We wanted to find the biaxial strain in the (10-10) plane at which Zr (hcp) had a strain normal to the plane of -2.5 %, give or take 0.3 %. For that we ran PBE in GPAW 26.7.0. Only the settings -3, -1.5, +1.5 and +3 % are admissible for the calculations.

Our first try was at +1.5 %, which came out at -1.3 %.

At this point the value was too high. We knew that a crystal that is stretched in a plane usually gets thinner across it, so we moved to +3 %, which gave -2.6 %.

That landed within the tolerance, which ended the search.

Interpolated between the runs, the exact value of -2.5 % sat at about +2.88 %.